Which share of O replaced by N gives TiGeO4 (Cmmm) a lattice parameter a of 6.423 Å, to a tolerance of 0.002 Å? Runs with PBEsol in VASP 6.6.1 settle the question. Calculations are available at the following settings only: 0, 6.25, 12.5 and 25 %.

A first run at 0 % gives 6.403 Å. The search began at the end of the range. That first value was too low. So the remaining settings all lie on one side. Next comes 12.5 %, which gives 6.433 Å. From the last two runs, a linear estimate puts the target at about 8.3 %. At 6.25 %, the nearest setting to this, the result is 6.422 Å. This falls within the tolerance of the target, so the search ends.